### A search among crystals of three elements for a chosen band gap

Among 13 crystals of three elements, one was sought whose band gap came to 3.56 eV, to within 0.20 eV. The candidates were calculated one by one with r2SCAN, using GPAW. The atomic positions and cells had been relaxed with LDA before the present calculations were made.

The table below lists the mean atomic mass of the candidates, which was known before the search began.

```
candidate  structure  mean atomic mass (u)
Al3Sb2As        Imm2                  66.6
GaSbN2         P-4m2                  54.9
GaAlN2        Pmc2_1                  31.2
Re2MoO9       P4/mmm                  51.0
GaCuSe2        I-42d                  72.8
TiAlW2       Heusler                 110.6
Al4GaP5         Imm2                  33.3
GaIn5P6           Pm                  69.1
Ga3AlAs4          Cm                  67.0
LiAgF2      I4_1/amd                  38.2
CuSbCl4         P2/m                  54.5
SiGeO4          Cmmm                  27.5
SrZrO3          Amm2                  45.4
```

In choosing among the candidates, use was made of earlier results for crystals of three elements: those with a higher mean atomic mass had mostly shown a smaller band gap.

Starting with Al4GaP5, the calculation gave 1.89 eV.

The value lay below the target. The next candidate therefore had a lower mean atomic mass: SiGeO4, with 27.5 u, which gave 4.15 eV.

A linear estimate from the last two results placed the target near a mean atomic mass of 29.0 u. The closest remaining candidate was GaAlN2, with 31.2 u, which gave 3.61 eV.

This crystal was therefore the one sought, and the search ended after three runs.